### Search over thickness of a film with (111) faces for a specified minimum direct gap of Mg2Ge (antifluorite)

The question is at which thickness of a film with (111) faces the minimum direct gap of Mg2Ge (antifluorite) reaches 0.967 eV, within 0.010 eV. Calculations with rSCAN in VASP are used to answer it. The accessible settings are limited to 3.7, 7.4, 11.1 and 14.8 Å, and the answer is therefore confined to these values.

The initial run at 14.8 Å returned 1.226 eV. Because the first run was made at the extreme setting and its result was too high, the search can proceed in one direction only. The run at 7.4 Å followed and gave 1.129 eV. Since the last step did not go far enough, 3.7 Å was tried next. The result was 0.960 eV. This result falls within the accepted tolerance around the target of 0.967 eV. No further setting was tested.